Which of 10 crystals of space group F-43m has a Fermi velocity of 8.21 ×10⁵ m/s, within 0.20 ×10⁵ m/s? We calculate the Fermi velocity for one candidate at a time with r2SCAN+rVV10 in VASP 6.6.1. Before starting, we gather the volumes per atom of the candidates from earlier calculations, as shown in the table below.

| candidate | volume per atom (Å³) |
|---|---|
| Li2InPd | 15.9 |
| Na2LiPb | 24.8 |
| Ni2CuSn | 12.9 |
| InAuPdBi | 21.1 |
| LiYbRhSb | 17.8 |
| Li2AlPd | 13.9 |
| InAuPdSn | 19.8 |
| Na2InPb | 26.7 |
| Li2GaRh | 13.0 |
| CuAgPdSn | 16.0 |

Among crystals of space group F-43m, a larger volume per atom has mostly gone together with a lower Fermi velocity in earlier results. This helps us decide which candidate to try.

1. Na2LiPb goes first, with a Fermi velocity of 5.63 ×10⁵ m/s.
2. To bring the result up, we choose InAuPdSn, whose volume per atom is smaller at 19.8 Å³. The calculation gives 7.62 ×10⁵ m/s.
3. Drawing a straight line through the last two points, we expect the target at a volume per atom of roughly 18.3 Å³. LiYbRhSb, with 17.8 Å³, is nearest among those left. Its result is 4.45 ×10⁵ m/s.
4. For LiYbRhSb the result moved the wrong way, against the rule of thumb, which shows that the volume per atom does not settle everything. The search continues. To bring the result up, we choose Li2GaRh, whose volume per atom is smaller at 13.0 Å³. The calculation gives 8.25 ×10⁵ m/s.

With this result inside the tolerance, the search has found its crystal after four runs.